This search finds the biaxial strain in the (10-10) plane that brings the density of TiWC (P3m1) to 11.086 g/cm³, with a tolerance of 0.030 g/cm³. All runs were done with PBEsol in VASP. Keep in mind that the calculations are available at -2, -1, 0, +1 and +2 % and at no other settings.

We start at +2 %. This gives 10.688 g/cm³. At this point the result is too low. It is known that stretching a crystal usually lowers its density. Following that, the next run uses +1 %, and the value there is 10.820 g/cm³. Fitting a straight line to the last two runs gives about −1.0 %. The nearest available setting, −1 %, yields 11.096 g/cm³. That meets the target within the tolerance, which ends the search after three runs.

The runs described above are listed here in the order in which they were carried out.

```
strain (%)  density (g/cm³)
2                    10.688
1                    10.820
−1                   11.096
```